**On the share of Ge replaced by Pb required for a given volume per atom of GeSiC2 (P3m1)**

I searched for the share of Ge replaced by Pb that gives GeSiC2 (P3m1) a volume per atom of 14.00 Å³, accepting a deviation of 0.10 Å³. All runs used PBEsol with VASP. The available settings are limited to 0, 33.3, 66.7 and 100 %, so the answer has to be taken from among these.

At 0 %, the calculation gives 11.11 Å³. Since the starting point was an extreme setting and the result was too low, the search can only move in one direction. The next candidate is 33.3 %, and it yields 11.95 Å³.

That moved toward the target without reaching it. Continuing in the same direction to 66.7 % gave 12.91 Å³. The direction was correct but the step too short, so I went on to 100 %, which gave 13.95 Å³. This agrees with 14.00 Å³ within the tolerance, so no further runs are needed.